## A search of crystals of space group Cmmm by mean nearest-neighbour distance

I used PBEsol in the unnamed plane-wave code to find which of 9 crystals of space group Cmmm reaches a mean nearest-neighbour distance of 2.041 Å. The tolerance was 0.040 Å, and each run covered one candidate.

The mean atomic mass is already known for each candidate. Here it is:

| candidate | mean atomic mass (u) |
|---|---|
| VNF | 28.0 |
| La11In9Ni4 | 116.5 |
| HfSn3O8 | 55.2 |
| ZrTi3C4 | 35.4 |
| TaPO4 | 46.0 |
| SiGeO4 | 27.5 |
| Hf2TiN | 104.7 |
| InBiF4 | 66.6 |
| ZrTa | 136.1 |

Earlier results for crystals of space group Cmmm show that those with a higher mean atomic mass mostly have a larger mean nearest-neighbour distance. I used that to choose among the candidates.

I started with TaPO4, which gives 1.765 Å.

The value is too low. Next came InBiF4, with a higher mean atomic mass of 66.6 u. That gives 2.326 Å.

Joining the last two results with a straight line, the target falls at a mean atomic mass of about 56.1 u. Of the remaining crystals, HfSn3O8 is closest, at 55.2 u. It gives 2.068 Å.

That settles it, after three runs in total.